Among 16 crystals that contain sodium, the search looks for one with a band gap of 3.4 eV, within 0.2 eV. Each candidate is calculated separately with GLLB-SC in GPAW. Before these calculations, all structures had been relaxed with PBEsol. Already known for every candidate is the mean atomic mass, listed here:

| candidate | mean atomic mass (u) |
|---|---|
| Na3SbSe4 (I-43m) | 63 |
| KNaS (Pnma) | 31 |
| NaCuO (I4/mmm) | 34 |
| NaC (I4_1/acd) | 18 |
| Na2PtH6 (Fm-3m) | 27 |
| NaZnHBr2 (Pmmm) | 50 |
| NaSi2N3 (Cmc2_1) | 20 |
| NaBF4 (Cmcm) | 18 |
| KNa2Sb (Heusler) | 52 |
| NaScO2 (R-3m) | 25 |
| NaCO2 (P2_1/c) | 17 |
| NaLiNb2O6 (R3) | 31 |
| Na2Li2SeO (R3m) | 26 |
| NaInSe2 (R-3m) | 74 |
| NaGaO2 (Pna2_1) | 31 |
| NaNO3 (R-3c) | 17 |

In crystals that contain sodium, the band gap is mostly smaller when the mean atomic mass is higher, as earlier results show. The search uses this trend to pick candidates. The first run, for KNa2Sb, yields a band gap of 2.5 eV. To raise the result, the search moves to a lower mean atomic mass, choosing NaZnHBr2 (50 u). Its result is 2.9 eV. The result lies below the target. Next is NaCuO, whose mean atomic mass of 34 u is lower, and the calculation gives 3.3 eV. That is within the tolerance, which ends the search with this crystal.